For Al2O3 (R-3c), the question is which biaxial strain in the (0001) plane yields a band gap of 6.48 eV, within 0.03 eV. The answer is sought through PBEsol calculations performed with VASP. Only the settings -3, -2, -1 and 0 % are accessible to the calculations.

The first run, at 0 %, gives 6.03 eV. An extreme setting was used for the first run, and the resulting value fell short of the target. The remaining settings all lie on one side of it. Of these, -2 % came next and gave 6.40 eV. The change was in the right direction but insufficient. Continuing to -3 % yields 6.55 eV. The search ends without a suitable setting. Settings -3 % and -2 % are adjacent and bracket the target of 6.48 eV, but both results fall outside the tolerance. Of the two, -3 % comes closest, at 6.55 eV. A straight line between them would meet the target near -2.5 %.